This search looks for the biaxial strain in the (0001) plane that gives Ga7InP8 (P3m1) a density of 4.16 g/cm³, within 0.01 g/cm³. All runs use LDA in VASP. Runs can only be done at the following settings: 0, +1, +2 and +3 %.

The first result, at +1 %, is 4.29 g/cm³. The value so far is too high. Since stretching a crystal usually lowers its density, the next setting to try is +2 %, and it gives 4.23 g/cm³.

Drawing a straight line through the last two results puts the target near +3.2 %. We run the closest setting, +3 %, and get 4.16 g/cm³. This is close enough to the target of 4.16 g/cm³, which ends the search after three runs.